Finding the strain along [1-100] under uniaxial stress that gives ScGe2SbSe5 (P3m1) a chosen transverse strain

The aim is to find the strain along [1-100] under uniaxial stress that brings the transverse strain of ScGe2SbSe5 (P3m1) to 0.45 % within 0.08 %. We calculate this with rev-vdW-DF2 in VASP. We compute this quantity only at -3, -1.5, +1.5 and +3 %.

A first calculation at +3 % gives -0.70 %.

Because a crystal that is stretched in one direction usually shrinks across it and the present value is too low, we choose +1.5 % as the next setting. It gives -0.38 %.

The straight line through the two most recent points crosses the target at roughly -2.4 %. Running at -3 %, as close as the settings allow, gives 0.82 %.

A straight line through the last two runs reaches the target at about -1.6 %. The nearest available setting, -1.5 %, gives 0.41 %.

This run satisfies the tolerance and completes the search.

The complete set of runs, in the order we ran them, is as follows.

\begin{tabular}{lr}
\hline
strain (\%) & transverse strain (\%) \\
\hline
3 & -0.70 \\
1.5 & -0.38 \\
-3 & 0.82 \\
-1.5 & 0.41 \\
\hline
\end{tabular}